This section looks for one among 12 crystals that contain manganese with a Debye temperature of 486.7 K, within 10.0 K. Candidates are calculated one at a time with PET-OMat-S in UPET.

The following table collects known values. It lists the volume per atom of each candidate, as found in earlier calculations.

| candidate | structure | volume per atom (Å³) |
|---|---|---|
| MnFeNiPd | Pmmm | 13.0 |
| MnCdSe2 | R3m | 27.8 |
| TaMn6PtN2 | P4/mmm | 11.4 |
| MnPd3 | Cu3Au type | 15.1 |
| MnCoB2 | Amm2 | 8.0 |
| Li6MnCl8 | Fm-3m | 18.5 |
| MnFe6Pt | Cmmm | 12.1 |
| Mn3FeNi4 | P4/mmm | 12.0 |
| Mn2Cr2C | P4/mmm | 10.6 |
| Mn3InC | Pm-3m | 12.0 |
| MnAs2O6 | P-31m | 11.0 |
| MnMoN | P2/c | 11.1 |

Earlier work on crystals that contain manganese gives a rule. A larger volume per atom mostly means a lower Debye temperature. The search follows this rule.

The first candidate is MnAs2O6. Its Debye temperature comes out as 536.2 K.

The value is too high. So the search moves to a larger volume per atom. The next candidate is MnFeNiPd (13.0 Å³), which gives 356.4 K.

A linear estimate from the last two results places the target near a volume per atom of 11.6 Å³. The closest remaining candidate is TaMn6PtN2 (11.4 Å³). It gives 418.7 K.

This lies below the target. A crystal with a smaller volume per atom is tried next: MnMoN, at 11.1 Å³. The result is 487.5 K.

The value is close enough to 486.7 K. This crystal is therefore the answer.